For 12 crystals of space group I4/m, the band gap is computed one by one with HSE06 using VASP, until a value of 2.4 eV within 0.2 eV is found. All crystal structures had first been relaxed with PBEsol before the values were calculated. The mean atomic mass of each candidate is already known and is listed below.

```
candidate  mean atomic mass (u)
CdSn4Se5                     98
Sr2LaNbO6                    50
Sr2TiSnO6                    44
Sr2ZrTiO6                    41
Sr2ZrSnO6                    48
Ba2HfPbO6                    76
Ba2SnPbO6                    70
Ga2Te5                      111
TaFePb2O6                    75
PbTiO3                       61
Sr2HfSnO6                    57
Sr2NbBiO6                    57
```

In earlier results for crystals of space group I4/m, the mean atomic mass and the band gap mostly change in opposite directions: a higher mean atomic mass is accompanied by a smaller band gap. The choice of candidates follows this trend.

The first candidate is Ga2Te5, and its band gap comes out as 1.4 eV. Since the result is too low, a lower mean atomic mass is required. The candidate CdSn4Se5 (98 u) gives 0.3 eV. With CdSn4Se5, the distance to the target increases, so the mean atomic mass cannot be the only relevant quantity. The search is carried on. As the value lies below the target, TaFePb2O6 is selected, having a lower mean atomic mass of 75 u. It gives 2.3 eV. This crystal is accordingly taken as the one that was looked for, and no further crystals are examined.